Question: at which biaxial strain in the (001) plane does the band gap of Mg2ZnCdTe4 (Cm) reach 1.334 eV, within 0.007 eV? Calculations with WC in GPAW 26.7.0 answer it. The crystal structures were relaxed beforehand with r2SCAN. Only the settings -1.5, 0, +1.5 and +3 % are available for runs.

First run: +1.5 %, giving 1.222 eV.

The result falls short of the target. A second run, at 0 %, shows the direction and gives 1.314 eV.

The change was in the right direction but too small, so the next run is further on, at -1.5 %. It gives 1.332 eV.

The result is close enough to 1.334 eV, and the search is complete after three runs.